We look for the share of In replaced by Ta at which the density of In (bcc) reaches 7.1 g/cm³ within 0.5 g/cm³, and answer this with PBEsol calculations in VASP 6.6.1. The available settings are 0, 37.5, 50, 87.5 and 100 %, and no others.

The first run, at 100 %, gives 17.0 g/cm³. A first result above the target at the outermost setting leaves only one direction open. The search therefore turns to 50 % and finds 13.0 g/cm³. The direction is right, but the step is too short. At 37.5 %, further along, the result is 11.8 g/cm³. Continuing in the same direction, we calculate at 0 % and get 7.4 g/cm³. This is close enough to the target of 7.1 g/cm³, which ends the search after four runs.